Which of the crystals of three elements reaches a wanted Fermi velocity

Which of 8 crystals of three elements has a Fermi velocity of 6.107 ×10⁵ m/s, within 0.200 ×10⁵ m/s? I calculate the Fermi velocity with BLYP in SIESTA, one candidate at a time. The geometries used here had been relaxed with PBEsol in advance. Each candidate's mean atomic mass is known beforehand and appears below.

\begin{tabular}{lrr}
\hline
candidate & structure & mean atomic mass (u) \\
\hline
Nb2VRe & P2/m & 105.74 \\
TaNb2Re & P2/m & 138.24 \\
TiCu2Au & P4/mmm & 92.98 \\
InAgSn & Imm2 & 113.80 \\
Fe2CoNi & P3m1 & 57.33 \\
AlFe2Co & P4/mmm & 49.40 \\
Ni2AgSn & Heusler & 85.99 \\
YGaN2 & P4/mmm & 46.66 \\
\hline
\end{tabular}

My choice was guided by earlier results for crystals of three elements. In these, a higher mean atomic mass mostly comes with a higher Fermi velocity.

I start with AlFe2Co, whose Fermi velocity comes out at 2.494 ×10⁵ m/s. That is too low, so I take a crystal with a higher mean atomic mass next: TiCu2Au, with 92.98 u. It gives 2.659 ×10⁵ m/s. Since the value is below the target, I choose TaNb2Re, whose mean atomic mass is higher at 138.24 u. Its result is 6.034 ×10⁵ m/s. This crystal meets the target of 6.107 ×10⁵ m/s, which ends the search.